Screening crystals that contain cadmium for a wanted minimum direct gap

Which of these 14 crystals that contain cadmium has a minimum direct gap of 0.472 eV, give or take 0.100 eV? We go through them one by one, computing the minimum direct gap with TPSS in VASP. The starting point is a set of structures relaxed with r2SCAN, a different method from the one behind these results. For every candidate the mean atomic mass is already known, and here it is:

```
candidate    structure  mean atomic mass (u)
ZnCdO2            Cmmm                  52.4
CdSi2SnO6         C2/c                  38.3
CdTiO3          I4/mcm                  41.7
Mg2Cd3O5          Imm2                  46.6
CdRh2O4         spinel                  54.6
Cd5Te4Se         I-4m2                 115.1
Cd4Te3Se            Cm                 113.9
ZnCdGe2P4          I-4                  55.9
Cd5Te4Se          Imm2                 115.1
Cd3SeS2           Imm2                  80.1
MgZnCd2Se4          Cm                  78.8
YNbCd2O6            Cc                  50.3
Cd2SnPb2Se5        R3m                 115.3
Cd3Te2Se          P3m1                 111.9
```

For crystals that contain cadmium, earlier results show that the mean atomic mass and the minimum direct gap mostly move in opposite directions, with a higher mean atomic mass going along with a smaller minimum direct gap, and that guides the search. Our first pick is Cd5Te4Se (Imm2). It comes out at 0.736 eV. We're above the target, so we pick Cd2SnPb2Se5, whose mean atomic mass of 115.3 u is higher. That gives 0.408 eV. This is the one we wanted, and the search ends after two runs.